# On finding a specified band gap among crystals that contain gallium

Calculations with PBE+D3 in GPAW 26.7.0 are used to find, among 10 crystals that contain gallium, one with a band gap of 1.058 eV within 0.040 eV. Each calculation treats a single candidate. The structures used here are those obtained earlier by relaxation with PBE. The table below gives the known mean atomic mass of every candidate.

```
candidate            mean atomic mass (u)
GaInAs2 (Cm)                        83.60
AlGa2InP4 (Pm)                      50.64
Al2GaAs2P (Imm2)                    50.75
Al4Ga4Sb5As3 (P3m1)                 76.27
AlGa3In2As5P (P1)                   72.61
AlGa3In2P6 (Cm)                     54.30
Al2Ga3Sb3AsP (Cm)                   73.43
GaInAsP (P3m1)                      72.61
Ga3InAs4 (Pm)                       77.96
Ga4Sb3As (Amm2)                     89.89
```

Among crystals that contain gallium, a higher mean atomic mass has mostly gone with a smaller band gap in earlier results, and the choice is made accordingly.

The first candidate is AlGa2InP4, whose band gap comes out as 1.107 eV.

Too high a result calls for a higher mean atomic mass. The candidate Al2GaAs2P, at 50.75 u, gives 1.503 eV.

The rule of thumb fails for Al2GaAs2P, whose result moved away from the target. Factors other than the mean atomic mass evidently contribute, and further candidates are examined. Since the value is too high, the search moves to a higher mean atomic mass and takes AlGa3In2P6 (54.30 u), which yields 1.064 eV.

Since this crystal matches the target of 1.058 eV, the search concludes with it.